**Tuning the electron affinity of Bi2Te2Se (single layer) through the biaxial strain in its plane**

The question here is which biaxial strain in its plane brings the electron affinity of Bi2Te2Se (single layer) to 4.079 eV within 0.020 eV, and we address it with HSE06@PBE in GPAW. Before these calculations, the structures had been relaxed with LDA. Only the settings -0.75, 0, +0.75 and +1.5 % were available for the calculations, and any answer must be drawn from them.

We begin at +0.75 %, which yields 4.354 eV. Since the value is too high and one point gives no direction, we try −0.75 % next, which yields 4.077 eV. This meets the target of 4.079 eV within the tolerance, and the search stops.